I searched 11 crystals with the cubic Laves structure for an elastic constant C11 of 326.4 GPa, with a tolerance of 6.0 GPa, calculating one candidate at a time with SevenNet-0 in SevenNet.

I collected the volume per atom of the candidates from earlier calculations in this table:

```
candidate  volume per atom (Å³)
Co2Mo                     12.24
MgRu2                     16.14
ZrZn2                     16.99
ThRh2                     18.73
ZrCo2                     13.85
GdCd2                     24.80
ThIr2                     19.13
HfZn2                     16.59
MgZn2                     16.86
ZrV2                      16.61
KPb2                      37.01
```

In earlier results for crystals with the cubic Laves structure, the ones with a larger volume per atom mostly had a lower elastic constant C11, which is what I used here.

I started with ZrV2, which gives 145.1 GPa. The value is too low, so Co2Mo is tried next for its smaller volume per atom of 12.24 Å³. It gives 329.9 GPa. This crystal is the one I was searching for.